Which pressure yields a lattice parameter a of 4.2032 Å (within 0.0050 Å) for Cd5TeSeS3 (Imm2)? We answer with PBE calculations in VASP. Only 0, 2, 4, 6 and 8 GPa are available as settings for the runs.

A first run at 0 GPa returns 4.3394 Å. The current result is too high. We use the fact that pressure usually shortens the lattice parameters and choose 2 GPa as the next setting. This run gives 4.2882 Å.

A linear estimate puts the target at about 5.3 GPa. The closest available setting is 6 GPa, which yields 4.2142 Å. The last step went the right way but not far enough, so we go on to 8 GPa. It gives 4.1899 Å. No available setting meets the tolerance. The neighbours 6 GPa and 8 GPa bracket the target 4.2032 Å, and 6 GPa comes closest with 4.2142 Å. Linear interpolation between them puts the target at about 6.9 GPa.

The table lists every run described above, in the order in which we make them.

```
pressure (GPa)   a (Å)
0               4.3394
2               4.2882
6               4.2142
8               4.1899
```